**Mean nearest-neighbour distance of LaHO (Fddd) as a function of pressure**

The target is a mean nearest-neighbour distance of 2.3942 Å for LaHO (Fddd), with a tolerance of 0.0060 Å. The setting varied is pressure, and each point is calculated with PET-MAD-S 1.6 in UPET. Calculations are available only at 0, 3, 6, 9 and 12 GPa.

Starting from 6 GPa gives 2.3305 Å.

The search moves to 0 GPa, because the value is too low and pressure usually brings the atoms closer together. The result there is 2.3968 Å.

This meets the target: at 0 GPa the value is 2.3968 Å, after two runs.